**Tuning the ionisation energy of BSb (single layer) by biaxial strain in its plane**

The question here concerns BSb (single layer): for what biaxial strain in its plane is its ionisation energy equal to 4.782 eV, within 0.009 eV? I address it with r2SCAN, as implemented in GPAW 26.7.0. The available data are limited to the settings 0, +1.2, +2.4 and +3.6 %.

The first run, at +3.6 %, gives 4.832 eV. I began at one end of the range of settings, and the result there was too high. All remaining candidates lie on the opposite side, so the second run uses +1.2 %. It gives 4.720 eV. A linear estimate from the last two results places the target near +2.5 %. I therefore ran at +2.4 %, the closest setting available, which gives 4.778 eV. This meets the target of 4.782 eV within the tolerance, which concludes the search.

The table below lists all the runs described above, in the order in which I made them.

```
strain (%)  ionisation energy (eV)
3.6                          4.832
1.2                          4.720
2.4                          4.778
```